The question addressed here is the biaxial strain in the (10-10) plane needed for the mean nearest-neighbour distance of ZnHgSe2 (P3m1) to reach 2.477 Å within 0.002 Å. It is answered by Stillinger-Weber calculations run in LAMMPS 22 Jul 2025. Calculations are available only at -1.6, -0.8, 0, +0.8 and +1.6 %.

A first calculation at 0 % yields 2.497 Å.

So far the value is too high. It is known that stretching a crystal usually moves its atoms apart. The next run accordingly used -1.6 % and obtained 2.477 Å.

The value falls within the tolerance, which ends the search after two runs.